In this exercise, the biaxial strain in the (10-10) plane is varied until the volume per atom of GaInN2 (P3m1) lies within 0.010 Å³ of 13.525 Å³. The volume per atom is calculated with PET-MAD-S 1.6 in UPET 0.3.1. You may choose from 0, +0.5, +1 and +1.5 %, and no other settings are possible.

A first calculation at 0 % yields 13.441 Å³. So far the result is too low, and it is known that stretching a crystal usually gives it more volume. The search therefore continues with +0.5 % and obtains 13.526 Å³.

That is close enough to 13.525 Å³ to lie within the tolerance, so the search stops after two runs. An interpolated setting for exactly 13.525 Å³ would be about +0.494 %.